# Pressure and the mean nearest-neighbour distance of Cs2AgBiBr6 (Fm-3m)

At which pressure does Cs2AgBiBr6 (Fm-3m) reach a mean nearest-neighbour distance of 2.88 Å, to within 0.01 Å? This is settled by r2SCAN calculations run in VASP 6.6.1. Runs can be done at 0, 2, 4 and 6 GPa only.

At 0 GPa, the first calculation returns 3.06 Å.
Current result is too high, and pressure usually brings the atoms closer together. That points to 2 GPa, which comes out at 2.98 Å.
Drawing a straight line through the two latest results puts the target at about 4.5 GPa, so 4 GPa is used as the nearest available setting. Result: 2.92 Å.
A straight line through the last two runs reaches the target near 5.3 GPa. The nearest available setting is 6 GPa, which gives 2.88 Å.
Close enough to 2.88 Å. Done after four runs.

All runs described above are listed below in the order they were made.

\begin{tabular}{lr}
\hline
pressure (GPa) & mean nearest-neighbour distance (Å) \\
\hline
0 & 3.06 \\
2 & 2.98 \\
4 & 2.92 \\
6 & 2.88 \\
\hline
\end{tabular}